## Tuning the band gap of BaTiO3 (P4mm) by varying the biaxial strain in the (001) plane

For BaTiO3 (P4mm), find the biaxial strain in the (001) plane that gives a band gap of 1.798 eV, within 0.005 eV. Method PBEsol, program VASP 6.6.1. The settings are limited to -2, -1, 0, +1 and +2 %.

The first setting, -1 %, gives 1.842 eV. Above target, direction unknown. Second run at 0 %: 1.819 eV. A straight line through the last two runs reaches the target near +0.9 %. The nearest available setting is +1 %, which gives 1.796 eV. The target of 1.798 eV is met within tolerance, so the search stops here.